Our aim was to tune the biaxial strain in the (001) plane until the volume per atom of Si4GeC5 (I-4m2) came within 0.020 Å³ of 11.172 Å³. All runs were done in VASP with PBE. The calculations could be done at 0, +0.8, +1.6 and +2.4 % only.

The first run, at 0 %, gives 10.823 Å³. Our current value is too low. From physics we expect that stretching a crystal usually gives it more volume. Following that, we chose +0.8 %, and it gave 10.937 Å³. From a straight line through the last two runs we expect the target at about +2.45 %. The nearest setting is +2.4 %, giving 11.161 Å³. This meets the target of 11.172 Å³ within the tolerance, which ends the search.